# Selecting one of the crystals that contain molybdenum by its formation energy

The aim is to find, among 9 crystals that contain molybdenum, one with a formation energy of -1.0424 eV/atom ± 0.0500 eV/atom. Candidates are calculated one by one with r2SCAN in VASP. The table below lists the mean nearest-neighbour distance of each candidate from earlier calculations.

| candidate | structure | mean nearest-neighbour distance (Å) |
|---|---|---|
| NbCrMo | Imma | 2.66 |
| TiNbAl5Mo | P4/mmm | 2.77 |
| TaWMo4 | Cmme | 2.72 |
| CuIrMo2 | P4mm | 2.64 |
| TiMoSi3Ge | Amm2 | 2.63 |
| Ta2Ru3MoSi3 | Amm2 | 2.49 |
| HfMoS4 | Cmmm | 2.43 |
| TaRuWMo | F-43m | 2.73 |
| ZrNb2MoN4 | Cm | 2.21 |

For crystals that contain molybdenum, a larger mean nearest-neighbour distance mostly goes with a higher formation energy. The choice of candidate follows this.

1. A first calculation on TiMoSi3Ge gives -0.3197 eV/atom.
2. To bring the value down, a crystal with a smaller mean nearest-neighbour distance is chosen. This is Ta2Ru3MoSi3 (2.49 Å), which gives -0.5764 eV/atom.
3. A linear estimate from the last two results gives a mean nearest-neighbour distance of about 2.24 Å. The closest remaining candidate is ZrNb2MoN4 (2.21 Å), which gives -1.1063 eV/atom.
4. The value is below the target, so we pick a larger mean nearest-neighbour distance. HfMoS4 has 2.43 Å and gives -1.0334 eV/atom.

That is within the tolerance, so this crystal is the one sought. The search took four runs.